Runs with PBE in VASP 6.6.1 are used to pin down the biaxial strain in the (001) plane at which the in-plane stress of In3BiAsP (Pm) equals 1.27 GPa, to within 0.10 GPa. Only -1.6, -0.8, +0.8 and +1.6 % are on offer as run settings.

Starting at -0.8 %, the result is -0.71 GPa.
Current result too low. Physically, more stretching needs more tensile stress. That points towards +1.6 %, which returns 1.31 GPa.
This meets the target of 1.27 GPa to within the tolerance, and the search ends.
For the record, interpolation gives about +1.552 % as the setting for exactly 1.27 GPa.